Which thickness of a film with (11-20) faces gives BaSi2 (P-3m1) the wanted work function

Goal: a work function of 3.35 eV for BaSi2 (P-3m1), within 0.01 eV, by choice of thickness of a film with (11-20) faces. The runs are done with PBEsol in ABINIT. The choice of settings is limited to 4, 6.1, 8.1 and 10.1 Å.

Starting at 10.1 Å gives 3.14 eV. The first result, taken at an end of the range, was too low. This leaves only one direction open. Running with 6.1 Å gives 3.26 eV. Still on the same side of the target, we go on to 4 Å. This gives 3.36 eV. The result lies within the tolerance, and the target of 3.35 eV is met after three runs.